The question here is at which biaxial strain in the (010) plane the density of HfSi2SnO8 (P2) reaches 6.03 g/cm³, within 0.01 g/cm³. Calculations with r2SCAN in VASP 6.6.1 are used to answer it. Only the settings -1, 0, +1 and +2 % were available for the runs.

A first run is made at 0 % and gives 6.11 g/cm³. It is known that stretching a crystal usually lowers its density. With the present value too high, the next run therefore uses +2 %, which yields 5.99 g/cm³. A straight line through the last two runs reaches the target at about +1.3 %. The nearest available setting is +1 %, and it gives 6.05 g/cm³. Neither of the adjacent settings +1 % and +2 % meets the tolerance, although the target of 6.03 g/cm³ lies between their results. The closest result belongs to +1 %, with 6.05 g/cm³. A linear estimate between the two puts the crossing at roughly +1.3 %.